At which pressure does NaCNO (R3m) have a maximum zone-centre phonon frequency without LO shift of 2348.35 cm⁻¹? Tolerance 5.00 cm⁻¹. Runs use PBEsol in VASP. Settings are limited to 0, 2.5, 5, 7.5 and 10 GPa. Other values cannot be run.

First calculation at 0 GPa gives 2267.72 cm⁻¹. The value from the first run was too low. That run was already at an end of the available settings. So the search moves to the one side left. Next is 2.5 GPa, with 2297.91 cm⁻¹. From a straight line through the last two results: about 6.7 GPa. Nearest setting, 7.5 GPa, gives 2345.95 cm⁻¹. This is within the tolerance of the target. The search ends.